### Searching crystals of space group Imm2 for a target mean nearest-neighbour distance

Which of 14 crystals of space group Imm2 has a mean nearest-neighbour distance of 2.5599 Å, to within 0.0400 Å? Calculations with MACE-MPA-0 in MACE, one candidate at a time, answer this.

The table below gives the mean atomic mass of each candidate, which is already known.

| candidate | mean atomic mass (u) |
|---|---|
| NbW3C4 | 87 |
| Co2Ni2RuSi10 | 41 |
| Nb2CrCN2 | 46 |
| Mn2CdSe2S | 69 |
| BaSi6N8 | 28 |
| SiGe | 50 |
| Ti3Al3Co2IrRu3 | 70 |
| CaAl2Ga2 | 47 |
| ZrSiGeSnO8 | 37 |
| Si3Sn2O10 | 32 |
| CoNi2Ru2Si10 | 44 |
| Cs2La2Sb2O | 115 |
| SiGeSn2Se8 | 81 |
| ZrTiNbN3 | 46 |

Among crystals of space group Imm2, a higher mean atomic mass has mostly gone with a larger mean nearest-neighbour distance in earlier results. We use this to choose the next candidate. A first calculation, for BaSi6N8, yields a mean nearest-neighbour distance of 1.8011 Å. The value falls short of the target, which points to a higher mean atomic mass. The next candidate is SiGeSn2Se8, with 81 u, giving 2.5453 Å. The result meets the target of 2.5599 Å, so this is the crystal we wanted.